We ask at which biaxial strain in the (0001) plane the band gap of ZnBeS2 (R3m) reaches 2.505 eV, within 0.020 eV. We answer this with PBEsol calculations in VASP 6.6.1. Calculations are available only at -1.6, -0.8, 0, +0.8 and +1.6 %.

We begin with -0.8 %, which gives 2.594 eV. The result lies above the target. A second run at +0.8 % is needed to find the direction. It yields 2.769 eV. A linear estimate places the target near -1.61 %. The closest available setting is -1.6 %. The run gives 2.491 eV. This is within the tolerance, so no further run is needed.